Finding the pressure that gives Si2GeSnO8 (Pm) a chosen volume per atom

Using VASP with PBE, we search for the pressure at which the volume per atom of Si2GeSnO8 (Pm) equals 9.24 Å³ to within 0.01 Å³. Keep in mind that runs are possible at 0, 2.5, 5 and 7.5 GPa and at no other settings.

Our starting point is 0 GPa. There the result is 9.54 Å³. We know that pressure lowers the volume per atom. With the current value too high, this points to 2.5 GPa as the next setting, and the run there gives 9.43 Å³. By a linear estimate through the last two runs, the target lies near 6.8 GPa. The run at 7.5 GPa, the nearest available setting, gives 9.24 Å³. That lies close enough to the target of 9.24 Å³, and the search is complete after three runs.